### Searching crystals of two elements for a chosen maximum zone-centre phonon frequency without LO shift

Which of 13 crystals of two elements has a maximum zone-centre phonon frequency without LO shift of 153 cm⁻¹, within 20 cm⁻¹? We calculate the maximum zone-centre phonon frequency without LO shift one candidate at a time with revPBE in GPAW. For each candidate, the table gives the volume per atom known from earlier calculations.

```
candidate,volume per atom (Å³)
AlRu (CsCl type),13.774
BSb (zinc blende),18.500
CuRu (P4/mmm),13.352
BaF2 (fluorite),21.347
GeSn (zinc blende),30.568
CeO2 (fluorite),13.866
ZrO2 (fluorite),11.224
RuSi2 (fluorite),15.492
ScF3 (ReO3 type),17.132
ZrO2 (P4_2/nmc),11.675
Hf2Pd (I4/mmm),19.960
Al2Ru (I4/mmm),14.242
IrRu (P4/mmm),14.208
```

We let earlier results guide the choice: for crystals of two elements, the maximum zone-centre phonon frequency without LO shift is mostly lower where the volume per atom is larger.

1. The first candidate is CeO2, and its maximum zone-centre phonon frequency without LO shift comes out as 410 cm⁻¹.
2. The value lies above the target, so the next candidate has a larger volume per atom: Hf2Pd at 19.960 Å³, giving 165 cm⁻¹.

With this the target 153 cm⁻¹ is reached, and this crystal is our answer. The search uses two runs.